Which of 12 crystals that contain selenium has a maximum zone-centre phonon frequency without LO shift of 209.5 cm⁻¹, within 9.0 cm⁻¹? I calculated the maximum zone-centre phonon frequency without LO shift with PET-OMat-S in UPET 0.3.1, one candidate at a time.

I started from earlier calculations, which provide the bulk modulus of every candidate, as listed below.

```
candidate           bulk modulus (GPa)
Hg8Se3S5 (P3m1)                   45.0
BaHg2SnSe4 (I222)                 29.9
Ge4Sn3Se7 (C2/m)                  43.4
MgCd2Se2S (Imm2)                  47.3
V2MnCuSe7 (C2)                    36.3
MgAl2Se2S2 (C2)                   36.4
Zn2Cd2SeS3 (P3m1)                 56.0
Mg3Cu3SeS5 (P3m1)                 62.0
Hg4Te2SeS (C2/m)                  45.9
Mg2ZnCdSe4 (P3m1)                 46.6
Zn2Hg2SeS3 (P3m1)                 53.6
Al2CuAsSe2 (I-4m2)                65.1
```

To pick the next candidate, I leaned on a pattern seen in earlier results for crystals that contain selenium: where the bulk modulus is higher, the maximum zone-centre phonon frequency without LO shift is mostly higher as well.

The search opens with MgCd2Se2S, whose maximum zone-centre phonon frequency without LO shift turns out to be 310.2 cm⁻¹. The value is too high, so the next candidate has a lower bulk modulus: V2MnCuSe7, at 36.3 GPa, giving 296.4 cm⁻¹. That is too high, so next comes a crystal with a lower bulk modulus: BaHg2SnSe4, with 29.9 GPa. It gives 212.0 cm⁻¹. That value is what I was looking for, so the search ends with this crystal.